Calculations with MACE-MPA-0 in MACE are used to find out at which biaxial strain in the (010) plane the mean nearest-neighbour distance of BaZr2SnO6 (Pmm2) equals 2.1874 Å, within 0.0009 Å. Only the following settings are available for runs: -3.6, -2.4, -1.2 and 0 %.

We begin at −1.2 % and obtain 2.1839 Å. At this stage the value is too low. Physics helps with the next step: stretching a crystal usually moves its atoms apart. We therefore choose 0 %, which gives 2.1877 Å. The value falls within the tolerance, so no further runs are needed. In all, the search took two runs. For the exact value of 2.1874 Å, interpolation between the runs gives a setting of about −0.09 %.